Search over biaxial strain in the (11-20) plane for a target minimum direct gap of CdZnS2 (P3m1)

At which biaxial strain in the (11-20) plane does the minimum direct gap of CdZnS2 (P3m1) reach 1.29 eV, within 0.02 eV? PBEsol calculations in VASP 6.6.1 answer this. Only 0, +1.5, +3 and +4.5 % are available as settings for the runs.

A first calculation at +1.5 % yields 1.14 eV. The value is too low, and with only one run the direction is open, so a second run is made at +4.5 %. Result: 0.81 eV. The linear estimate from the last two runs is about +0.1 %, so the next run is at 0 %, the closest available setting: 1.29 eV. The target is met at 0 %, with 1.29 eV, after three runs in total.